The task is to bring the band gap of Mg2Zn3CdO6 (R3) to 1.298 eV, within 0.005 eV, by changing the strain along [0001] under uniaxial stress. Each run is a revPBE+D3(BJ) calculation in CP2K. Before these calculations, all structures had been relaxed with PBEsol. The available settings are -1.2, 0, +1.2 and +2.4 %. Runs at any other setting are not possible.

Our first calculation is at 0 %. It yields 1.363 eV. We are above the target. To find the direction, we also run at -1.2 %. This gives 1.392 eV. Fit a straight line to the last two points. It predicts the target at about +2.7 %. So we try +2.4 %, which gives 1.300 eV. The result at +2.4 %, 1.300 eV, lies within the tolerance. We stop after three runs.